This search sought the pressure giving Zn4CdTe5 (I-4m2) a density of 6.110 g/cm³, within 0.030 g/cm³. All runs used PET-OMat-S with UPET 0.3.1. Runs were possible only at 0, 2, 4 and 6 GPa.

The first run, at 0 GPa, gave 5.448 g/cm³. The value so far was too low. Since pressure raises the density, the next run used 2 GPa, which gave 5.697 g/cm³.

A straight line through the last two runs reached the target at about 5.3 GPa. The nearest available setting, 6 GPa, gave 6.102 g/cm³. The tolerance was met at this point, and the search for 6.110 g/cm³ was complete.